This section determines the share of Ta replaced by Sn at which the lattice parameter a of Ta2O5 (Cmmm) reaches 3.8398 Å, within 0.0020 Å, using PBEsol calculations in the unnamed plane-wave code. Runs can be carried out at 0, 8.33, 12.5 and 25 %, and at no other setting.

At 8.33 %, the initial run gives 3.8501 Å. To learn which way to move from a value above the target, a second calculation is carried out at 12.5 %. It gives 3.8551 Å. Reversing the direction of the last step, the next run at 0 % gives 3.8395 Å. The result therefore matches the target of 3.8398 Å within the tolerance, and no further runs are needed.